**Finding the thickness of a film with (11-20) faces that gives MgCd3Te2S2 (R3m) a chosen mean nearest-neighbour distance**

For MgCd3Te2S2 (R3m), the question is which thickness of a film with (11-20) faces gives a mean nearest-neighbour distance of 2.5659 Å within 0.0010 Å. It is answered with PBEsol calculations, run in VASP. Runs are possible at 4.3, 6.5, 8.7 and 10.8 Å, and not at any setting in between.

A first run is made at 4.3 Å. It gives 2.5421 Å. The first run used a setting at one end of the available range, and its result was too low. Only settings on one side of it remain, so the next run uses 6.5 Å, which gives 2.5633 Å. The result approached the target but fell short, so the search continues at 10.8 Å, which gives 2.5740 Å. The runs at 6.5 Å and 10.8 Å bracket the target. The next run, at 8.7 Å, gives 2.5663 Å. This is within the tolerance of the target, so the search ends after four runs.

The runs described so far are gathered below, listed in the order in which they were performed.

```
thickness (Å)  mean nearest-neighbour distance (Å)
4.3                                         2.5421
6.5                                         2.5633
10.8                                        2.5740
8.7                                         2.5663
```